Selecting a candidate by density from crystals of space group Pmmm

This memo reports a search among 11 crystals of space group Pmmm for one with a density of 4.309 g/cm³, to within 0.100 g/cm³. Candidates are calculated one after another with PBE using VASP.

Already available for all candidates is the mean atomic mass, shown below.

```
candidate,mean atomic mass (u)
ZrWO4F2,47.13
AlIn3AsP3,67.41
VAlB4,20.19
LiLaPbP2,83.00
Ti2V2PdSi3,48.54
Nb2CN,52.96
Cd2Sn2TeS3,85.75
CdSb,117.09
TiAlCoIr,81.50
Sc2Cu3Ru3C2,60.78
Sc4GaInN6,37.37
```

Within crystals of space group Pmmm, the mean atomic mass and the density have tended to rise together: those with a higher mean atomic mass mostly have a higher density. This informs the choice.

1. First up is Ti2V2PdSi3, at 5.793 g/cm³.
2. Next, VAlB4, picked for its lower mean atomic mass of 20.19 u because the last value was too high. It returns 4.148 g/cm³.
3. With the result too low, the search moves to Sc4GaInN6, whose mean atomic mass is 37.37 u, a higher value. It yields 5.372 g/cm³.

After three runs, the search ends without a candidate. The guiding rule and the data collected place the required mean atomic mass between 20.19 u and 37.37 u, and no remaining untried candidate lies there. Closest result: VAlB4, with 4.148 g/cm³.